Out of 13 crystals that contain lead, I looked for one with a Fermi velocity of 6.169 ×10⁵ m/s, within 0.300 ×10⁵ m/s. Each candidate was calculated in turn using PBE in VASP.

The mean nearest-neighbour distance of each candidate is already known from earlier calculations and is listed in the table below.

```
candidate          mean nearest-neighbour distance (Å)
HgPbBiAs (R3m)                                   2.777
Mn2PbSb (P-6m2)                                  2.778
Li2LaPb (Heusler)                                3.085
Li2MgPb (Heusler)                                2.955
CrCoIrPb (F-43m)                                 2.728
SnPbAsP (R3m)                                    2.718
ZrPbAsN (P3m1)                                   2.479
SnPb (R-3m)                                      3.473
CdAg2Pb (Pmm2)                                   3.013
Li3Pb (Fm-3m)                                    2.911
Al2Pb (Immm)                                     2.925
PdPtPbSb (P3m1)                                  2.778
GePbBiP (R3m)                                    2.726
```

In earlier results for crystals that contain lead, the mean nearest-neighbour distance and the Fermi velocity mostly rise together, with a larger mean nearest-neighbour distance going with a higher Fermi velocity, and this guided the choice. The search started with GePbBiP, giving a Fermi velocity of 6.843 ×10⁵ m/s. Since the result is too high, I moved to SnPbAsP, whose mean nearest-neighbour distance is smaller at 2.718 Å, and this gives 6.806 ×10⁵ m/s. As this is too high, a crystal with a smaller mean nearest-neighbour distance was needed, and ZrPbAsN, at 2.479 Å, gives 6.185 ×10⁵ m/s. This is within the tolerance, so this crystal is the one that was being looked for.